This search targets a band gap of 3.67 eV, within 0.01 eV, for ScTa2AlO8 (P2). The variable is the pressure, and PBEsol calculations in VASP supply each value. We restrict the runs to 0, 4, 8 and 12 GPa, and no intermediate settings are computed.

The first run, at 0 GPa, gives 3.52 eV. With the first run at the edge of the range and its value too low, every remaining candidate lies on one side. The search turns to 4 GPa and obtains 3.59 eV. The linear estimate from the last two runs points to about 8.6 GPa. We run the nearest available setting, 8 GPa, and obtain 3.67 eV. This meets the target of 3.67 eV within the tolerance, so no further runs are needed.